Uniaxial strain along z needed for a given energy above the undeformed crystal in SnO2 (rutile)

We search for the uniaxial strain along z that brings the energy above the undeformed crystal of SnO2 (rutile) to 5 meV/atom. The tolerance is 1 meV/atom. All runs use LDA in the unnamed plane-wave code. Calculations can be done for +0.6, +1.2, +1.8, +2.4 and +3 % and for no other setting.

We start at +2.4 %. The result is 9 meV/atom. So far the result is too high. Since the energy rises as the crystal is deformed further, the next run uses +1.2 %. The result is 2 meV/atom.

The target lies between the results at +1.2 % and +2.4 %. The next run is at +1.8 %, between the two. It gives 5 meV/atom. This is close enough to the target of 5 meV/atom. The search is complete.

Here are the runs described above, listed in the order made.

```json
[
  {"strain (%)": 2.4, "energy above the undeformed crystal (meV/atom)": 9},
  {"strain (%)": 1.2, "energy above the undeformed crystal (meV/atom)": 2},
  {"strain (%)": 1.8, "energy above the undeformed crystal (meV/atom)": 5}
]
```